The task is to identify which of 15 crystals that contain oxygen has a band gap of 2.5 eV, within 0.2 eV. The band gap is calculated with PBE+D2 in Quantum ESPRESSO 7.5, one candidate at a time. The table below lists the mean nearest-neighbour distance of the candidates, taken from earlier calculations.

\begin{tabular}{lrr}
\hline
candidate & structure & mean nearest-neighbour distance (Å) \\
\hline
GeO2 & Fd-3m & 1.7312 \\
Sr2VInO6 & Fm-3m & 2.0894 \\
Li7AgO4 & P-43m & 2.0181 \\
TiO2 & Fd-3m & 1.8137 \\
SrTiO3 & cubic perovskite & 2.1215 \\
InBrO & Pmmn & 2.3140 \\
Sr2InPO6 & Fm-3m & 1.9832 \\
SnO2 & Fd-3m & 1.9242 \\
TiO2 & P3\_221 & 1.8145 \\
SiO2 & P3\_221 & 1.6232 \\
AlCuO2 & P6\_3/mmc & 1.8840 \\
SiO2 & P6\_222 & 1.6182 \\
SiO2 & fluorite & 1.9727 \\
NiO2 & P-3m1 & 1.8782 \\
InCuO2 & P6\_3/mmc & 1.9233 \\
\hline
\end{tabular}

The choice of candidates is guided by earlier results for crystals that contain oxygen, in which a larger mean nearest-neighbour distance mostly accompanies a smaller band gap.

The search begins with SiO2 (P3_221), which gives 5.9 eV.

The value is above the target. A larger mean nearest-neighbour distance is therefore sought, and Li7AgO4 (2.0181 Å) is calculated next, giving 2.6 eV.

The search among the crystals is therefore complete, with this crystal meeting the target of 2.5 eV.